The aim of this search is to find the share of Se replaced by S at which the band gap of GaIn3Se4 (Pm) reaches 0.47 eV, within 0.03 eV. Each setting is checked by a calculation with PBE+D3 in VASP. Before these calculations, the crystal structures had been relaxed with a different method, PBE+D3(BJ). Runs are possible only at the following settings: 0, 25, 50, 75 and 100 %.

A first calculation at 0 % yields 0.29 eV.

With the starting setting at the edge of what is available and its result below the target, the search can only proceed in one direction. It moves to 25 %, where the calculation returns 0.47 eV. This meets the target within the allowed tolerance, and the search ends with two runs in total.